Calculations with LDA in GPAW 26.7.0, one candidate at a time, are to find which of 16 crystals that contain phosphorus has a minimum direct gap of 1.37 eV within 0.08 eV. The crystal structures had been relaxed beforehand with PBE.

The candidates and their known mean atomic mass are these:

```
candidate          mean atomic mass (u)
LiBeP (P4/nmm)                    15.64
Al3InAsP3 (Pmm2)                  45.45
NiP2 (C2/c)                       40.21
BP (R-3m)                         20.89
GaP (zinc blende)                 50.35
AlIn4P5 (I-4)                     64.11
AlP (zinc blende)                 28.98
AlGaIn2P4 (Pmm2)                  56.28
B6P (R-3m)                        13.69
AlGaInP3 (Imm2)                   50.74
Al2GaBP4 (Cm)                     32.30
AlGa2TlP4 (Pm)                    61.84
Al2GaAs2P (Imm2)                  50.75
Ga3InAsP3 (Cm)                    61.48
Ga2AsP (Cm)                       61.34
Ga2AsP (R3m)                      61.34
```

Since earlier results for crystals that contain phosphorus mostly pair a higher mean atomic mass with a smaller minimum direct gap, the search is steered accordingly.

The first candidate is AlP, with a minimum direct gap of 2.90 eV.

Since the result is too high, AlGa2TlP4 is taken next, with its higher mean atomic mass of 61.84 u. It gives 0.57 eV.

A straight line through the two latest results suggests a mean atomic mass near 50.56 u. The remaining crystal closest to it is AlGaInP3 (50.74 u), with a result of 1.19 eV.

The last two results, joined by a straight line, point to a mean atomic mass of about 47.52 u. Of the remaining crystals, Al3InAsP3, with 45.45 u, is closest and gives 1.46 eV.

A straight line through the last two results puts the target at a mean atomic mass of about 47.21 u. Of the crystals left, GaP comes nearest, at 50.35 u, and gives 1.42 eV.

The crystal sought is thus found, its value meeting the target of 1.37 eV within the tolerance.